This section concerns the thickness of a film with (010) faces needed for the band gap of KCSN (Pbcm) to reach 4.029 eV, within a tolerance of 0.010 eV. I ran PBEsol calculations in Quantum ESPRESSO 7.5 at successive settings. Calculations can be carried out only at the following settings: 6.6, 9.9, 13.1 and 16.4 Å.

I began at 9.9 Å and obtained 4.153 eV. With the result above the target and no direction yet known, I tried 6.6 Å next, which gave 4.322 eV.

The change was in the wrong direction. Switching to 13.1 Å, on the other side, gave 4.057 eV. The last step moved in the right direction but not far enough, so I went on to 16.4 Å, which gave 4.024 eV. With this value inside the tolerance, I stopped the search after four runs in total.